**Finding the biaxial strain in the (001) plane that gives Al4AsP3 (Cm) a wanted electronic permittivity**

We want the electronic permittivity of Al4AsP3 (Cm) to be 8.596, within 0.010, and vary the biaxial strain in the (001) plane to get there. The calculations use PBE in VASP 6.6.1. Possible runs are restricted to the settings 0, +1.2, +2.4 and +3.6 %.

The first run, at 0 %, gives 8.469. First run: extreme setting, value too low. Only the settings on one side remain, so +1.2 % comes next. Result: 8.522. The linear estimate from the last two runs is about +2.9 %. The nearest setting that can be used is +2.4 %. It gives 8.603. With this, the target 8.596 is met within the tolerance. The search is complete.